## Finding the biaxial strain in the (001) plane that gives Si3Ge3N8 (Imm2) a chosen density

Which biaxial strain in the (001) plane gives Si3Ge3N8 (Imm2) a density of 5.444 g/cm³? We accept any result within 0.008 g/cm³. To find out, we run PET-MAD-S 1.6 calculations in UPET. Only the following settings can be chosen for a run: -2.25, -1.5, -0.75 and 0 %.

We begin at -2.25 %. The first run gives 5.603 g/cm³.

The current value is too high. Here the physics helps, since stretching a crystal usually lowers its density. The next setting is therefore -0.75 %. It gives 5.500 g/cm³.

A linear estimate from the last two runs points to about +0.07 %. We cannot use that exact value. The closest setting is 0 %, and it gives 5.449 g/cm³.

The result is close enough to the target of 5.444 g/cm³. We can stop the search now.